### Selecting from crystals with the zinc-blende structure by maximum zone-centre phonon frequency without LO shift

The aim is to find, among 13 crystals with the zinc-blende structure, one with a maximum zone-centre phonon frequency without LO shift of 208 cm⁻¹ (tolerance 20 cm⁻¹). Each candidate is calculated in turn with PBE in Quantum ESPRESSO 7.5.

From earlier calculations, the candidates have the following mean nearest-neighbour distances:

| candidate | mean nearest-neighbour distance (Å) |
|---|---|
| TlCl | 3.1157 |
| BeS | 2.1113 |
| AgCl | 2.6235 |
| PtGe | 2.4338 |
| TlI | 3.4369 |
| TlF | 2.6615 |
| TlBr | 3.2397 |
| CuBr | 2.4784 |
| GeC | 1.9938 |
| HfGe | 2.6455 |
| GaP | 2.3849 |
| BeSe | 2.2400 |
| TiGe | 2.5300 |

Earlier results for crystals with the zinc-blende structure show that those with a larger mean nearest-neighbour distance mostly have a lower maximum zone-centre phonon frequency without LO shift, which guides the choice.

1. The first candidate is CuBr, with a maximum zone-centre phonon frequency without LO shift of 120 cm⁻¹.
2. Below the target, hence BeSe next, whose mean nearest-neighbour distance of 2.2400 Å is smaller. Result: 495 cm⁻¹.
3. From a straight line through the last two points, the mean nearest-neighbour distance should be near 2.4225 Å. We choose PtGe, with 2.4338 Å, and obtain 221 cm⁻¹.

The result is within tolerance, so this is the crystal sought, and the search ends after three runs.